Calculations with PBEsol in VASP are made, candidate by candidate, to find which of 10 crystals that contain silicon reaches a band gap of 3.5 eV within 0.1 eV. The mean nearest-neighbour distance of each candidate is known from earlier calculations and is listed below.

```
candidate	structure	mean nearest-neighbour distance (Å)
InSi	zinc blende	2.6025
Mo3SiC4	P-43m	1.9319
La2Si2O7	Cmc2_1	1.8455
Si5PbN8	R-3m	1.8565
Mg3SiGe2N6	C2/m	2.0162
Zr2SiGeS8	Pmmm	2.3844
LiAlSi	half-Heusler	2.5546
Ag2HgSiTe3S	Cm	2.4507
Rb4SiO4	P-1	2.1313
CoPdMo2Si2	R-3m	2.4066
```

Earlier results for crystals that contain silicon show that those with a larger mean nearest-neighbour distance mostly have a smaller band gap. For crystals that contain silicon, this is used to guide the choice.

The search starts with Mg3SiGe2N6, which gives 2.8 eV. A smaller mean nearest-neighbour distance is sought because the last value is too low. The candidate Si5PbN8 (1.8565 Å) is taken and gives 0.9 eV. Contrary to the rule of thumb, the value for Si5PbN8 lies further from the target. The mean nearest-neighbour distance is therefore not the only factor, and the search goes on. With the result too low, La2Si2O7 is calculated next, as its mean nearest-neighbour distance of 1.8455 Å is smaller. The value obtained is 3.5 eV. The crystal sought is thereby found, and no further candidates are examined.